## A crystal with a specified formation energy from among crystals with the zinc-blende structure

The aim was to identify, among 8 crystals with the zinc-blende structure, a crystal whose formation energy is -0.2632 eV/atom to within 0.0200 eV/atom, with each candidate calculated in turn by r2SCAN+D3(BJ) in GPAW.

Earlier calculations provide the mean nearest-neighbour distance for every candidate, as summarized below.

```
candidate	mean nearest-neighbour distance (Å)
GaSe	2.628
CdSe	2.638
AlAs	2.450
AlSb	2.659
GaTe	2.812
GaN	1.961
ZnSe	2.436
CuS	2.229
```

In earlier results for crystals with the zinc-blende structure, crystals with a larger mean nearest-neighbour distance mostly had a higher formation energy as well, which guides the selection here. The first candidate is ZnSe, with a calculated formation energy of -0.8352 eV/atom. With the result below the target, we turned to GaTe, whose mean nearest-neighbour distance of 2.812 Å is larger, and found -0.0053 eV/atom. On a linear estimate, the target should be met at a mean nearest-neighbour distance near 2.695 Å. AlSb, with a mean nearest-neighbour distance of 2.659 Å, is the nearest of the remaining crystals and gives -0.2399 eV/atom. On a linear estimate from the two most recent results, the target corresponds to a mean nearest-neighbour distance near 2.644 Å. The closest remaining candidate is CdSe, at 2.638 Å. Its result is -0.7292 eV/atom. The search therefore concludes without finding a suitable crystal. According to the guiding rule and the values obtained so far, the mean nearest-neighbour distance of the wanted crystal should lie between 2.638 Å and 2.659 Å, but every untried candidate lies outside this window. The nearest value, -0.2399 eV/atom, was found for AlSb.